Target: a density of 8.475 g/cm³, within 0.300 g/cm³. Candidates: 8 crystals of space group P4/mmm. Each is calculated in turn with PBE in Quantum ESPRESSO 7.5.

For each candidate, the mean atomic mass is already known. It is given below.

| candidate | mean atomic mass (u) |
|---|---|
| RhRu | 102.0 |
| TaCo2Ir | 122.8 |
| Ba3ZnP2Te | 95.3 |
| La2TiVO6 | 47.3 |
| Ca2TiSiO6 | 25.2 |
| KHf2BiO6 | 70.1 |
| Al2CuRh | 55.1 |
| MgTiCu2 | 49.8 |

Among crystals of space group P4/mmm, a higher mean atomic mass mostly goes with a higher density. Earlier results show this. The search uses it as a guide.

The first candidate is Ca2TiSiO6. Its density comes out as 3.977 g/cm³. The result falls short. The search moves to a higher mean atomic mass. The candidate is KHf2BiO6, at 70.1 u. The result is 8.291 g/cm³. Its value meets the target of 8.475 g/cm³ within the tolerance. The search stops with this crystal.